Search among crystals of space group Cm for a prescribed formation energy

Which of 13 crystals of space group Cm has a formation energy of -0.5000 eV/atom within 0.0500 eV/atom? To answer this, the formation energy was calculated candidate by candidate using PBEsol in Quantum ESPRESSO 7.5.

For all candidates, the mean atomic mass is already known and is given in the following table.

| candidate | mean atomic mass (u) |
|---|---|
| MgGa2In2CdO8 | 45.3 |
| Ga5InAs5P | 72.4 |
| Sc4In3N7 | 44.5 |
| TaNb3Bi2As2 | 128.4 |
| ScGa2N3 | 37.7 |
| Ga4B2Sb3N3 | 59.0 |
| Al3Ga3As2P4 | 47.0 |
| NaLiAs2Se4 | 62.0 |
| GaAlN2 | 31.2 |
| FePd5 | 98.0 |
| Ti3VC2N2 | 30.8 |
| Ga2AsP | 61.3 |
| YAl3In2N6 | 40.3 |

Among crystals of space group Cm, a higher mean atomic mass has mostly gone with a higher formation energy in earlier results, and the selection was made accordingly. First, Sc4In3N7 was calculated. The result is -1.0975 eV/atom. The result is too low. The next candidate, Ga5InAs5P, has a higher mean atomic mass (72.4 u) and gives -0.2931 eV/atom. The linear estimate from the last two results is a mean atomic mass of about 65.2 u. The closest remaining candidate is NaLiAs2Se4, with 62.0 u, and it yields -0.5152 eV/atom. The result matches the target of -0.5000 eV/atom within the tolerance, so this is the crystal sought.